# Which biaxial strain in the (001) plane brings the volume per atom of Al3InN4 (Pm) to a set value?

You vary the biaxial strain in the (001) plane for Al3InN4 (Pm) until its volume per atom comes to 12.07 Å³ within 0.02 Å³. The calculations run in MACE with MACE-MPA-0+D3(BJ). You can run the calculation only at 0, +1, +2 and +3 %.

The first run, at 0 %, gives 11.62 Å³.

So far the result is too low. We know that stretching a crystal usually gives it more volume. This tells us which side to search, and the next run uses +1 %, which gives 11.77 Å³.

A straight line through the last two runs reaches the target at about +3.0 %. The nearest available setting is +3 %, which gives 12.08 Å³.

With this result the search is complete.